Strain along [001] under uniaxial stress as a means of setting the density of Fe2Ni9Pt (Cmmm)

Calculations with MACE-MPA-0, run in MACE, are used to locate the strain along [001] under uniaxial stress at which the density of Fe2Ni9Pt (Cmmm) comes to 10.05 g/cm³, with a tolerance of 0.01 g/cm³. Calculations are available at -1.5, 0, +1.5 and +3 % and at no other settings.

At +3 %, the starting point, the result is 9.93 g/cm³.
It is known that stretching a crystal usually lowers its density. Given a value that is too low, the search turns to 0 %, where the result is 10.02 g/cm³.
A straight line through the last two runs reaches the target at about −1.0 %. The nearest available setting is −1.5 %, which gives 10.06 g/cm³.
That is close enough to the target of 10.05 g/cm³, so no further run is needed.